The aim is to find, among 13 crystals that contain antimony, a crystal whose isotopically pure lattice thermal conductivity at 300 K is 32 W/(m K) within 1 W/(m K). We use PET-MAD-S 1.6 in UPET 0.3.1 and calculate one candidate at a time.

Here are the transverse speeds of sound of the candidates, from calculations done before.

| candidate | structure | transverse speed of sound (km/s) |
|---|---|---|
| Al6SbAs3P2 | P3m1 | 3.36 |
| Al5SbAsP3 | R3m | 3.57 |
| Cs2Mg2SbP | P4mm | 2.02 |
| GaInSbAs | P3m1 | 2.27 |
| B5SbAsP3 | R3m | 5.47 |
| Ga5Sb3P2 | R3m | 2.62 |
| Al2GaSbAs2 | P3m1 | 2.83 |
| Al2GaSb2P | Cm | 2.84 |
| Al3Sb2As | I-4m2 | 2.81 |
| Al2GaInSb4 | P3m1 | 2.29 |
| In5Sb3P2 | R3m | 2.04 |
| Al5Sb2As3 | Imm2 | 2.96 |
| Sr3SbN | Pm-3m | 2.83 |

For crystals that contain antimony, earlier results suggest that the transverse speed of sound and the isotopically pure lattice thermal conductivity at 300 K tend to rise together. That helps in choosing which candidate to try.

1. The first candidate is Sr3SbN, and its isotopically pure lattice thermal conductivity at 300 K comes out as 3 W/(m K).
2. Too low, so we pick a higher transverse speed of sound. For Al6SbAs3P2, with 3.36 km/s, we get 33 W/(m K).

The search ends here, since this crystal is the one sought.